At which biaxial strain in the (001) plane does the band gap of Zn3P2 (P4_2/nmc) reach 0.237 eV, within 0.004 eV? We answer this with PBEsol+D3(BJ) calculations in GPAW 26.7.0 with local orbitals. All crystals entered the calculations in structures previously relaxed with HSE06. Runs are possible only at -3, -2, -1 and 0 %, so the answer is limited to these settings.

The search begins at 0 %, which gives 0.257 eV. Run one was made at the edge of the available settings. Its value was too high, which leaves settings on one side only. Setting -1 % comes next and gives 0.253 eV. Going further in the same direction, the run at -2 % gives 0.239 eV. That meets the target of 0.237 eV within the tolerance. The search ends after three runs.